Among 15 crystals that contain antimony, a crystal with a band gap of 2.93 eV, within 0.10 eV, is sought. Candidates are calculated one after the other with HSE06@PBE in GPAW 26.7.0. The structures used here had been relaxed beforehand with PBE.

Each candidate is listed below with its mean atomic mass, which was known beforehand.

| candidate | structure | mean atomic mass (u) |
|---|---|---|
| Hg3WPb3Sb2O14 | P321 | 82 |
| Si4BiSb3O14 | R-3m | 41 |
| Al6SbAs4P | Cm | 51 |
| BaNbSbO6 | P312 | 50 |
| Na2BiSbSeS3 | Imm2 | 69 |
| Tl9SbAs2S9 | P3m1 | 114 |
| Na2AuSb | Cmcm | 91 |
| BiSbSe3 | Pmc2_1 | 114 |
| BaSrSb4O12 | P2/m | 50 |
| Tl3SbS4 | I-43m | 108 |
| BiSbAs2O10 | P-1 | 46 |
| AlB4Sb5 | Imm2 | 68 |
| Ta2NbSbO10 | Pm | 53 |
| Sb2AsPO10 | C2 | 36 |
| Al2Ga2Sb3As | C2 | 79 |

Earlier results for crystals that contain antimony show that those with a higher mean atomic mass mostly have a smaller band gap. This trend is used to guide the choice of candidates.

A first calculation was made for BiSbAs2O10, giving 2.43 eV. Since the result was too low, Sb2AsPO10 was chosen next for its lower mean atomic mass of 36 u. A value of 3.83 eV was obtained. A linear estimate from the last two results places the target near a mean atomic mass of 42 u. The closest remaining candidate is Si4BiSb3O14, at 41 u, for which 2.94 eV was obtained. This crystal is therefore taken to be the one sought, and the search is concluded after three runs.